# Notes on biaxial strain in the (11-20) plane and the target maximum zone-centre phonon frequency without LO shift of SiC (P3m1)

Goal for SiC (P3m1): find the biaxial strain in the (11-20) plane that gives a maximum zone-centre phonon frequency without LO shift of 997 cm⁻¹, to within 5 cm⁻¹. Runs are done in the unnamed plane-wave code at the HSEsol level. Runs can be done only at -1.5, 0, +1.5 and +3 %.

The first setting tried is 0 %, which gives 966 cm⁻¹. Too low so far, and one run does not show which way to go. A second run at -1.5 % gives 998 cm⁻¹. Target reached, and the search ends after two runs. Between the runs, the exact value of 997 cm⁻¹ would be hit at roughly -1.45 %.